Search over biaxial strain in the (100) plane for a prescribed density of WSiGe (I4mm)

We sought the biaxial strain in the (100) plane at which the density of WSiGe (I4mm) reaches 11.01 g/cm³, within 0.02 g/cm³, using PBEsol calculations in GPAW. Runs are available at 0, +0.75, +1.5 and +2.25 % and at no other settings.

A calculation at 0 % gives a value of 11.12 g/cm³. Because stretching a crystal usually lowers its density, a result that is too high points towards +1.5 %. The calculation at that setting gives 10.88 g/cm³. From the last two runs, a linear estimate puts the target at approximately +0.69 %. At +0.75 %, the closest available setting, the value is 11.00 g/cm³. This lies within the tolerance, and the search ends here.